It is asked at which pressure the maximum zone-centre phonon frequency without LO shift of Mg2Sn (antifluorite) reaches 234 cm⁻¹, within 1 cm⁻¹. The question is answered by calculations with LDA in GPAW. The settings open to calculation are restricted to 0, 0.5, 1 and 2 GPa.

The search is begun at 0 GPa, where 221 cm⁻¹ is obtained. The first run was made at the outermost setting available, and the value it gave lies below the target. Only settings on one side therefore remain, and the next run is made at 0.5 GPa, which gives 225 cm⁻¹. A linear estimate from the last two runs places the target at about 1.62 GPa. The run is therefore made at 2 GPa, the nearest available setting, and yields 234 cm⁻¹. This is within the tolerance, and the search ends.